The mean nearest-neighbour distance of Li2AlGaO4 (C222_1) as a function of biaxial strain in the (001) plane

The aim is the biaxial strain in the (001) plane that brings the mean nearest-neighbour distance of Li2AlGaO4 (C222_1) to 1.8296 Å within 0.0005 Å. The calculations use PBE in VASP. Calculations are available only at -2, -1, 0, +1 and +2 %.

A first run at 0 % returns 1.8337 Å. It is known that stretching a crystal usually moves its atoms apart. As the result was too high, the search moved to -1 % and obtained 1.8307 Å. Since the last step approached the target without reaching it, we go further, to -2 %, and obtain 1.8282 Å. Although 1.8296 Å falls between the results for the adjacent settings -2 % and -1 %, neither lies within the tolerance. The closest result is 1.8307 Å, from -1 %. A linear estimate between the two places the target at about -1.4 %.